## Searching films with (010) faces that contain indium for a target surface energy

We search 11 films with (010) faces that contain indium for a surface energy of 0.501 J/m², within 0.020 J/m², calculating one candidate at a time with PET-OMAD-S in UPET.

For each candidate, the mean nearest-neighbour distance is already known from previous calculations:

<table>
<tr><th>candidate</th><th>crystal structure</th><th>film</th><th>mean nearest-neighbour distance (Å)</th></tr>
<tr><td>Ga4InSb2As3(010)</td><td>Cm</td><td>8.4 Å</td><td>2.50</td></tr>
<tr><td>InSn(010)</td><td>C2/m</td><td>10.1 Å</td><td>3.17</td></tr>
<tr><td>Al2InSb3(010)</td><td>Imm2</td><td>20.2 Å</td><td>2.68</td></tr>
<tr><td>YScInN3(010)</td><td>Imm2</td><td>9.5 Å</td><td>2.26</td></tr>
<tr><td>AlIn3As2P2(010)</td><td>Cm</td><td>6.2 Å</td><td>2.48</td></tr>
<tr><td>Al2GaInSbAs3(010)</td><td>Cm</td><td>10.4 Å</td><td>2.49</td></tr>
<tr><td>Ca2In(010)</td><td>Pnma</td><td>5.3 Å</td><td>3.23</td></tr>
<tr><td>AlIn5As6(010)</td><td>Cm</td><td>12.8 Å</td><td>2.56</td></tr>
<tr><td>Ga2In2SbAs3(010)</td><td>Cm</td><td>4.2 Å</td><td>2.49</td></tr>
<tr><td>GaIn2Sb2As(010)</td><td>Imm2</td><td>13.3 Å</td><td>2.62</td></tr>
<tr><td>InAlN2(010)</td><td>Pna2_1</td><td>6.6 Å</td><td>1.90</td></tr>
</table>

Previous work on films with (010) faces that contain indium shows that their mean nearest-neighbour distances and surface energies mostly move in opposite directions, which guides the selection.

First comes AlIn3As2P2(010), whose surface energy is 0.683 J/m². The result is above the target. We turn to GaIn2Sb2As(010), whose mean nearest-neighbour distance is larger at 2.62 Å, and obtain 0.423 J/m². Based on a straight line through the last two values, the target lies at a mean nearest-neighbour distance of approximately 2.58 Å. The closest candidate not yet calculated is AlIn5As6(010), at 2.56 Å, and its result is 0.520 J/m². The search stops here, since this crystal meets the requirement. It took three runs.